Target: a density of 11.77 g/cm³ (within 0.02 g/cm³) for Hf5Ga3 (P6_3/mcm). The biaxial strain in the (0001) plane is varied and each setting is calculated with PBEsol in GPAW. The entries for this crystal cover -0.8, 0, +0.8 and +1.6 % and no other settings.

Starting at +1.6 %, the run gives 11.66 g/cm³. The current result is too low, and stretching a crystal usually lowers its density. The search therefore moves to 0 %. This gives 11.90 g/cm³. Drawing a straight line through the last two runs puts the target near +0.87 %. The closest available setting is +0.8 %, which gives 11.78 g/cm³. This value is close enough to 11.77 g/cm³, so no further runs are needed. Total: three runs.